### Finding the biaxial strain in the (001) plane at which ZrTiO4 (P2/c) has the desired density

The aim is to find the biaxial strain in the (001) plane at which the density of ZrTiO4 (P2/c) comes to 4.301 g/cm³, within 0.006 g/cm³. Calculations with rigid-ion Morse in LAMMPS are used for this. Only the settings -2.4, -1.2, 0, +1.2 and +2.4 % are available for runs.

The search begins at 0 %, with a result of 4.378 g/cm³. It is known that stretching a crystal usually lowers its density. With the current value too high, this points to +2.4 % as the next setting, which gives 4.300 g/cm³. This is within the tolerance, and the search ends here. By interpolation between the runs, the exact value of 4.301 g/cm³ corresponds to about +2.37 %.